# The pressure at which CdSe (wurtzite) attains a chosen lattice parameter a

We next determine the pressure that gives CdSe (wurtzite) a lattice parameter a of 4.1989 Å, within 0.0040 Å, through a series of LDA calculations in CP2K. Runs are available at 0, 1, 2 and 3 GPa and at no other settings.

A first run at 0 GPa returns 4.2672 Å.

The value so far is too high. Since pressure usually shortens the lattice parameters, the next run moved to 1 GPa, which gave 4.2420 Å.

From a straight line through the last pair of results, the target should be reached near 2.7 GPa. The nearest setting available to us is 3 GPa, and it yields 4.1963 Å.

This meets the target: at 3 GPa, the result is 4.1963 Å, after three runs in total.